## Screening crystals of space group P4/nmm that contain nitrogen for a wanted value of the elastic constant C11

The task is to find, among 9 crystals of space group P4/nmm that contain nitrogen, one with an elastic constant C11 of 503.35 GPa ± 20.00 GPa. Candidates are calculated one after another with PBEsol in the unnamed plane-wave code. Before the search starts, the volume per atom of the candidates is already available from earlier calculations. The values are collected here.

| candidate | volume per atom (Å³) |
|---|---|
| Lu2BiN | 21.207 |
| TaAlN | 12.993 |
| Gd2BiN | 23.292 |
| HfTiN2 | 10.500 |
| TiNbN2 | 9.942 |
| HfTaN | 14.168 |
| TaSN | 12.568 |
| TaVN | 11.353 |
| ZrHfN2 | 11.603 |

In earlier results for crystals of space group P4/nmm that contain nitrogen, those with a larger volume per atom mostly had a lower elastic constant C11. This trend is used to decide which candidate to try next. The first run is for Lu2BiN and gives 129.92 GPa. The value is too low. We move to a smaller volume per atom and take HfTiN2 (10.500 Å³), which gives 512.18 GPa. The result matches the target of 503.35 GPa within the tolerance, and this crystal is the one sought. The search ends after two runs.